Among 15 crystals of space group C2/m, we want the one that reaches a density of 17.234 g/cm³, within 0.500 g/cm³. We compute the density with EAM in LAMMPS 22 Jul 2025, one crystal after another.

We start with what we have, the mean atomic mass of every candidate:

```
candidate  mean atomic mass (u)
CoPd5                      98.5
Co3Pd2                     77.9
Co2NiPt3                  127.0
Re2W5                     184.5
CoNi2Pt                    92.8
TiTa2W                    148.4
FeNi6                      58.3
Al4Ni                      33.3
FePt                      125.5
AlNi                       42.8
NiCu2                      61.9
Ni2Cu5                     62.2
Ta3AlCo8                   86.8
Ni2PdPt                   104.7
Al2Cu2Pt                   75.2
```

Earlier results for crystals of space group C2/m show that those with a higher mean atomic mass mostly have a higher density. We use that to pick which candidate to try.

1. We try NiCu2 first and find 8.921 g/cm³.
2. Too low. We move to a higher mean atomic mass and take TiTa2W, whose mean atomic mass is 148.4 u. It gives 14.267 g/cm³.
3. That is too low, so we pick a crystal with a higher mean atomic mass: Re2W5, at 184.5 u, which gives 20.449 g/cm³.

The target is 17.234 g/cm³, and the results plus the guiding rule place the wanted mean atomic mass somewhere between 148.4 u and 184.5 u. When we check the candidates we have not run yet, none of them has a mean atomic mass in that band. The search therefore ends here, with TiTa2W closest at 14.267 g/cm³.